This entry tracks the search for the biaxial strain in the (001) plane that brings the mean nearest-neighbour distance of C (diamond) to 1.551 Å, within 0.001 Å, using PBE calculations in Quantum ESPRESSO. Keep in mind that results exist only at -0.5, 0, +0.5 and +1 %.

We start at 0 %, which gives 1.546 Å. The value so far is too low. Since stretching a crystal usually moves its atoms apart, the next setting to try is +0.5 %, which gives 1.551 Å. That is within the tolerance, so the search stops here.